The uniaxial stress of Cd4SeS3 (P-43m) was calculated with UPET at the PET-OMAD-S level for several values of the strain along [110] under uniaxial stress, until a value of 0.8 GPa was reached within 0.1 GPa. Runs can be performed only at the settings -2, -1, +1 and +2 %, and no intermediate values are accessible.

The search was started at -1 %, where -0.5 GPa was found. The value obtained so far was too low. Since more stretching needs more tensile stress, the search moved to +2 %, which gave 0.9 GPa. This is within the tolerance, and the search was therefore ended.